## A search among crystals that contain tin for a crystal with a given elastic constant C44

This search looks among 11 crystals that contain tin for one whose elastic constant C44 is 100.01 GPa within 4.00 GPa, calculating candidates one by one with PET-MAD-S 1.6 in UPET. The table below gives the mean nearest-neighbour distance of each candidate, taken from earlier calculations.

```
candidate    structure  mean nearest-neighbour distance (Å)
Sn5PbC6           P3m1                               2.1928
CaLaSn        P6_3/mmc                               3.2879
In6Au2Sn         P-3m1                               2.8742
GeSn2N4          I-42d                               1.9088
Ge5SnN8           R-3m                               1.9413
GeSnTeSe           R3m                               2.8285
Cu3Au2PdSn6         R3                               2.6219
Si4Ge7Sn          P3m1                               2.4335
Si2GeSn           P31m                               2.4316
InAu3Sn4         P-3m1                               2.8533
SnS          rock salt                               2.9140
```

Among crystals that contain tin, a larger mean nearest-neighbour distance has mostly gone with a lower elastic constant C44 in earlier results, which helped direct the search.

1. Starting with Si2GeSn, the calculated elastic constant C44 is 32.41 GPa.
2. With the result too low, the search moves to GeSn2N4, whose mean nearest-neighbour distance of 1.9088 Å is smaller, and obtains 100.42 GPa.

The search ends with GeSn2N4, whose result of 100.42 GPa meets the target of 100.01 GPa, after two runs.